Selecting from crystals of space group P-1 by band gap

We search among 10 crystals of space group P-1 for one with a band gap of 3.18 eV within 0.10 eV, computing one candidate at a time with r2SCAN in VASP 6.6.1. Before these calculations, we relax the crystal structures with PBEsol.

The following table gives the known mean atomic mass of each candidate:

```
candidate      mean atomic mass (u)
Sn3Te2S2                      96.49
SrCdAs2O7                     41.99
AgSnF6                        42.57
Ca2MgBi2H4O10                 36.13
PdPtSe2S2                     87.26
TiTaNbVSe8                    83.70
HfPt8Mo                      183.51
VCdBiO6                       52.04
LiMnO2                        23.47
LaB2ClO4                      32.50
```

Among crystals of space group P-1, a higher mean atomic mass has mostly gone together with a smaller band gap in earlier results, and the search makes use of this.

We start with LaB2ClO4. The calculation gives 5.29 eV. To lower the result, we pick PdPtSe2S2, whose mean atomic mass is higher at 87.26 u. The calculation gives 0.59 eV. From a linear estimate through the last two points, the target lies at a mean atomic mass of about 57.08 u. VCdBiO6, at 52.04 u, comes closest and returns 1.16 eV. The result lies below the target. We move to a lower mean atomic mass and choose SrCdAs2O7 (41.99 u), which yields 3.16 eV. That is within the tolerance, so the search has found its crystal.